# Elastic constant C12 as a selection criterion for crystals of space group R3m

The task is to find, among 10 crystals of space group R3m, one with an elastic constant C12 of 117 GPa to within 3 GPa. Candidates are calculated one by one with PET-OMat-S in UPET.

The following table gives, for each candidate, the volume per atom as found in earlier calculations.

```
candidate   volume per atom (Å³)
HfWMoC2                     12.7
Co3Ni2Pd2                   12.3
TiAl2Ag                     16.8
TiSn3Te4S4                  28.9
TaSiC2                      12.4
Sc3HfRu8                    16.4
CuAgPdSn                    16.8
LuCoNiO4                    12.0
Si2Ge5C3                    15.4
Zr2Hf2N3                    13.6
```

In earlier results for crystals of space group R3m, those with a larger volume per atom have mostly shown a lower elastic constant C12. The search makes use of this.

The first candidate is CuAgPdSn, with an elastic constant C12 of 107 GPa. With the result below the target, Si2Ge5C3 follows, having a volume per atom of 15.4 Å³, which is smaller. Its result is 66 GPa. The value for Si2Ge5C3 departs from the target rather than approaching it, so the volume per atom is only a partial guide. With the result below the target, LuCoNiO4 follows, having a volume per atom of 12.0 Å³, which is smaller. Its result is 116 GPa. The result falls within the tolerance of the target, so this is the crystal being sought.